Among 10 crystals that contain selenium, we look for one with a band gap of 0.30 eV, within 0.06 eV. Each candidate is calculated in turn with PBEsol+D3(BJ) in GPAW 26.7.0. Before these calculations, the crystal structures had been relaxed with r2SCAN. The table below gives the known mean atomic mass of every candidate.

| candidate | mean atomic mass (u) |
|---|---|
| In2CdSe2S2 (C2) | 81 |
| SrSnSe3 (P6_3mc) | 89 |
| Sr2Cu2SeSF2 (P4mm) | 56 |
| BeCd3Se4 (P-43m) | 83 |
| ZnGa4CdSe8 (C2) | 78 |
| ZnCd3Se4 (Pm) | 90 |
| Ga4SnSe7 (Pc) | 79 |
| HgCdSe2 (Cm) | 118 |
| Cd5HgSe3S3 (P3m1) | 91 |
| Zn2Cd2TeSe2S (Pmm2) | 84 |

Within crystals that contain selenium, earlier results link a higher mean atomic mass to a smaller band gap in most cases. This points the search to the next candidate.

Starting with Ga4SnSe7, we obtain a band gap of 1.63 eV.

This is too high, so a crystal with a higher mean atomic mass is next: HgCdSe2, with 118 u. It gives 0.00 eV.

Too low. The next candidate should have a lower mean atomic mass, so we take Cd5HgSe3S3 (91 u). Its result is 0.29 eV.

Its value matches the target of 0.30 eV within the tolerance, so this is the crystal the search looked for.